Finding the pressure that gives WSi2 (I4/mmm) the lattice parameter a we want

Our goal here is a lattice parameter a of 3.21 Å for WSi2 (I4/mmm), within 0.01 Å. We vary the pressure and calculate each setting with PBEsol in GPAW 26.7.0. The settings we can actually compute are 0, 2.5, 5 and 10 GPa, and that is the full list.

The first run, at 2.5 GPa, gives 3.19 Å. Right now we are too low. Here the physics helps: pressure usually shortens the lattice parameters. That points us to 0 GPa, which gives 3.21 Å. That falls inside the tolerance around the target, and we are done after two runs.